For AlCu3 (Fm-3m), we seek the pressure that brings the volume per atom to 11.36 Å³, allowing a deviation of 0.06 Å³. The values come from unnamed-code calculations with r2SCAN. Calculations are available at 0, 5, 10, 15 and 20 GPa and at no other settings.

The search opens with a run at 15 GPa, which gives 11.13 Å³. It is known that pressure lowers the volume per atom. Given a value that is too low, the search turns to 5 GPa, where the result is 11.71 Å³.

A straight line through the last two runs reaches the target at about 11.0 GPa. The nearest available setting is 10 GPa, which gives 11.40 Å³. Since this falls within the tolerance, the search is complete.